This section determines, by calculation with PBEsol in VASP, the biaxial strain in the (10-10) plane that gives BN (wurtzite) an in-plane stress of -21.670 GPa to within 2.000 GPa. At settings other than -2, -1, +1 and +2 %, no runs could be done.

Starting at +1 %, one obtains 9.974 GPa.

The current result is too high, and more stretching needs more tensile stress. This fixes the side on which the next setting is chosen. At -2 % the calculation gives -22.628 GPa.

The result therefore agrees with the target of -21.670 GPa within the tolerance, and no further run is needed.